At what biaxial strain in the (001) plane does the density of Si2GeSnO8 (Cmm2) reach 5.529 g/cm³, within 0.010 g/cm³? To be settled by MACE-MPA-0 calculations in MACE 0.3.16. Possible settings for the runs: -3, -2, -1 and 0 % only.

Began at -2 % and got 5.611 g/cm³. The result is too high, and stretching a crystal usually lowers its density. Moved to 0 % accordingly, which gives 5.458 g/cm³.

Drawing a straight line through the last two points puts the target near -0.9 %. The closest setting on offer is -1 %. Result: 5.535 g/cm³. Inside the tolerance, so search finished. Total: three runs.

The table below gives every run, in the order carried out.

\begin{tabular}{lr}
\hline
strain (\%) & density (g/cm³) \\
\hline
-2 & 5.611 \\
0 & 5.458 \\
-1 & 5.535 \\
\hline
\end{tabular}